At which pressure does the mean nearest-neighbour distance of PbTe (rock salt) reach 3.1625 Å, within 0.0100 Å? Calculations with r2SCAN in GPAW answer this. The choice is limited to 0, 1.5, 3 and 6 GPa, since runs are possible only there.

A first run at 6 GPa yields 3.1435 Å. The value so far is too low. Since pressure usually brings the atoms closer together, the next setting is 1.5 GPa, which gives 3.2260 Å.

With the target bracketed by 1.5 GPa and 6 GPa, the next run, at 3 GPa, gives 3.1952 Å. The search ends without a match. Settings 3 GPa and 6 GPa are neighbours whose results enclose 3.1625 Å, yet both miss the tolerance. The best available is 6 GPa (3.1435 Å), and interpolating between the two gives about 4.9 GPa.